Selection from crystals with the cubic perovskite structure that contain oxygen by lattice parameter a

The lattice parameter a is to be calculated, candidate by candidate, for 8 crystals with the cubic perovskite structure that contain oxygen until one matches 3.9816 Å within 0.0080 Å. All runs use WC in GPAW 26.7.0. Known values of mean atomic mass for the candidates are as follows.

| candidate | mean atomic mass (u) |
|---|---|
| MgTiO3 | 24 |
| LaAlO3 | 43 |
| GeSnO3 | 48 |
| BaTiO3 | 47 |
| SrRuO3 | 47 |
| SrTiO3 | 37 |
| LaAgO3 | 59 |
| KTaO3 | 54 |

Prior data on crystals with the cubic perovskite structure that contain oxygen link a higher mean atomic mass with a larger lattice parameter a in most cases. This relation directs the search.

1. We start with GeSnO3, which gives 3.9994 Å.
2. Too high: the next candidate needs a lower mean atomic mass. BaTiO3, at 47 u, yields 3.9823 Å.

With the target of 3.9816 Å met, this crystal is the one sought, found after two runs.